Our question concerns ZrMo3S8 (Pmm2): for which biaxial strain in the (010) plane is its density equal to 5.043 g/cm³, within a tolerance of 0.020 g/cm³? We answer it by calculation, using GPAW with PBE+D3(BJ). The calculations can be carried out only at the following settings: -2.4, -1.2, 0, +1.2 and +2.4 %.

Our starting point is 0 %, which gives 4.858 g/cm³. The value so far is too low. We know that stretching a crystal usually lowers its density, so the next setting to try is -2.4 %. It gives 5.055 g/cm³. This is within the tolerance of the target, so the search ends here after two runs.